Goal: a volume per atom of 21.05 Å³ (within 0.03 Å³) for ZnCu2GeSe4 (I-42m), to be reached by adjusting the biaxial strain in the (001) plane. All runs used PBEsol in the unnamed plane-wave code. Settings available for the runs: -2, -1, 0, +1 and +2 %. Nothing in between could be run.

First run at 0 %: 21.40 Å³. Since the value was too high and stretching a crystal usually gives it more volume, the setting was moved to -2 %. That run gave 21.06 Å³. The result lay within the tolerance, so the search stopped there.